# Al3GaSb2P2 (P-4m2): setting the mean nearest-neighbour distance with the biaxial strain in the (001) plane

The question here is at which biaxial strain in the (001) plane the mean nearest-neighbour distance of Al3GaSb2P2 (P-4m2) reaches 2.5167 Å, within 0.0020 Å. We answer it with PBE calculations in VASP. The available settings are limited to 0, +1, +2 and +3 %.

The first run, at +2 %, gives 2.5301 Å. Our current value is too high, and stretching a crystal usually moves its atoms apart. The search therefore moves to +1 %, which gives 2.5210 Å. The change helped but fell short, so we continue in the same direction to 0 %, which yields 2.5119 Å. Neither 0 % nor +1 %, which are neighbours among the settings, gives a result within the tolerance, although the target of 2.5167 Å lies between their results. The closest is +1 %, with 2.5210 Å. A straight line between the two points reaches the target at about +0.5 %.